Which of 12 crystals that contain magnesium has a maximum zone-centre phonon frequency without LO shift of 463 cm⁻¹, within 10 cm⁻¹? Candidates were calculated one after another with PET-OMat-S in UPET. Values of the volume per atom from earlier calculations are available for all candidates and are collected in the table below.

| candidate | structure | volume per atom (Å³) |
|---|---|---|
| MgSi2GeP4 | I-4 | 21.0 |
| Mg4Hg2SeS5 | P3m1 | 24.9 |
| Y4MgScOs2 | R-3m | 22.5 |
| Mg7Te5Se2 | R3m | 32.3 |
| Mg4TeSe3 | Pm-3m | 22.5 |
| Mg6Zn2CN | P4/mmm | 16.4 |
| MgCu3O4 | Amm2 | 12.4 |
| Mg2Cd2Te3S | Pmm2 | 32.4 |
| MgHgSe2 | R3m | 28.8 |
| MgMnZnN3 | Cc | 11.8 |
| Mg4ZnPd | C2/m | 18.6 |
| MgCdTeSe | Pmm2 | 31.7 |

Earlier results for crystals that contain magnesium show that those with a larger volume per atom mostly have a lower maximum zone-centre phonon frequency without LO shift, and this trend guided the choice of candidates.

1. The first candidate, Mg4TeSe3, gives a maximum zone-centre phonon frequency without LO shift of 262 cm⁻¹.
2. With the value below the target, we turned to MgCu3O4, whose volume per atom is smaller at 12.4 Å³, giving 597 cm⁻¹.
3. Following the linear estimate of about 16.4 Å³ for the volume per atom, the next candidate was Mg6Zn2CN (16.4 Å³), which yields 587 cm⁻¹.
4. Being too high, the value calls for a larger volume per atom. For MgSi2GeP4, with 21.0 Å³, the result is 463 cm⁻¹.

This crystal is therefore the one sought, and the search ended after four runs.